**Screening elemental crystals for a target bulk modulus**

The goal was to identify which of 9 elemental crystals has a bulk modulus of 156.39 GPa to within 10.00 GPa. For this purpose, the bulk modulus was calculated with PET-OMAD-S in UPET, one candidate after another. For each candidate, the volume per atom obtained in earlier calculations is given in the table below.

\begin{tabular}{lr}
\hline
candidate & volume per atom (Å³) \\
\hline
Si (I4\_1/amd) & 15.04 \\
Ru (fcc) & 13.37 \\
Sb (bcc) & 25.94 \\
Na (bcc) & 36.24 \\
Sr (hcp) & 52.11 \\
Ir (fcc) & 14.03 \\
Cu (fcc) & 11.32 \\
Cu (R-3m) & 11.33 \\
Mo (bcc) & 15.33 \\
\hline
\end{tabular}

Earlier results for elemental crystals show that those with a larger volume per atom mostly have a lower bulk modulus, and this trend guided the choice among the candidates.

1. The initial calculation, for Si, gives 111.57 GPa.
2. The value falls short of the target, and we therefore selected Cu (fcc), whose volume per atom of 11.32 Å³ is smaller. Its calculation gives 152.10 GPa.

With agreement within the tolerance, this crystal is the one sought, found after two runs.